Which of 14 crystals of space group Pmm2 that contain sulfur has a formation energy of -0.795 eV/atom, within 0.030 eV/atom? We calculate the formation energy for one candidate at a time with MACE-MPA-0 in MACE 0.3.16. For each candidate the volume per atom is already known from previous calculations, as shown below.

| candidate | volume per atom (Å³) |
|---|---|
| Ba2Ge2SO5 | 16.204 |
| CsGaSO | 24.320 |
| MgSnS2 | 21.739 |
| KAlTeS | 32.597 |
| Sc2ZrAs2SeS | 21.985 |
| Zn4Te2SeS | 25.812 |
| MgPbSeS | 27.061 |
| ZrWS2 | 15.941 |
| Nb2S5 | 22.939 |
| Cd2Sn2TeSe2S | 26.345 |
| ZrMoS2 | 16.000 |
| KInSO | 24.707 |
| Cd4Te2SeS | 32.160 |
| Hg4Te2SeS | 33.023 |

Within crystals of space group Pmm2 that contain sulfur, earlier results show that the formation energy is mostly higher when the volume per atom is larger. Candidates are chosen with this in mind.

First we calculate Cd4Te2SeS: the formation energy is -0.540 eV/atom. This is too high, so the next candidate has a smaller volume per atom: MgPbSeS, with 27.061 Å³. It gives -0.814 eV/atom. The search ends with this crystal, which meets the target after two runs.